# Searching crystals of space group Cm for a given minimum optical phonon frequency

The search covers 10 crystals of space group Cm. Target: a minimum optical phonon frequency of 142 cm⁻¹, within 3 cm⁻¹. Each candidate is calculated in turn, with PET-OMat-S in UPET 0.3.1. The table lists the bulk modulus for each candidate. The values come from earlier calculations.

```
candidate,bulk modulus (GPa)
GeSnPb3,30.4
Si7Sn5,55.8
Al5Ni2Cu2Ir,140.0
Ga3In2SbAs4,50.9
Pd5Pt3Si8,153.8
GeSn2C,66.5
Cu6SeS5,78.2
Al3NiAg3,100.8
Mo3Si3C5,200.4
Si3Ge3Sn2C2,85.6
```

Earlier results for crystals of space group Cm show a trend. Those with a higher bulk modulus mostly have a higher minimum optical phonon frequency. This guides the choice. The opening candidate, Si3Ge3Sn2C2, yields 64 cm⁻¹. This undershoots. The search turns to Mo3Si3C5, whose bulk modulus is higher at 200.4 GPa. The result is 140 cm⁻¹. This crystal fits the requirement. No further candidates are needed.